The aim is to find the share of Se replaced by Te at which HfSe2 (single layer) has a mean nearest-neighbour distance of 2.719 Å, to within 0.010 Å. The runs use PBE in GPAW 26.7.0. The settings available for the runs are 0, 25, 50, 75 and 100 %, and no others.

We start at 0 % and get 2.688 Å.

The value from the first run, made at the extreme setting, is too low. With only one direction left, we take 25 % next. The result is 2.717 Å. This is within the tolerance, so the search ends here.